For BaHf2PbO6 (P4/mmm), the goal is a strain normal to the plane of -0.9 % within 0.1 %, and the biaxial strain in the (001) plane that gives it is sought through SevenNet-0 calculations in SevenNet. Only the settings -1.6, -0.8, +0.8 and +1.6 % were available for the runs.

The first run, at -0.8 %, gives 0.5 %. The value so far is too high. Since a crystal that is stretched in a plane usually gets thinner across it, the next setting is +1.6 %, which gives -0.9 %. This is within the tolerance, and the search ends after two runs.